Using rev-vdW-DF2 in VASP, runs on Ge8Se7S (Pm) are made at several values of biaxial strain in the (001) plane until the minimum direct gap comes to 0.407 eV, within 0.030 eV. Calculations could be carried out only at the following settings: -1.5, 0, +1.5 and +3 %.

The series began at 0 %, with a result of 0.706 eV. The value exceeds the target, and one run alone does not indicate the direction. A second run at -1.5 % gave 0.407 eV. The result agrees with the target of 0.407 eV within the tolerance, so no further runs are needed. The search took two runs.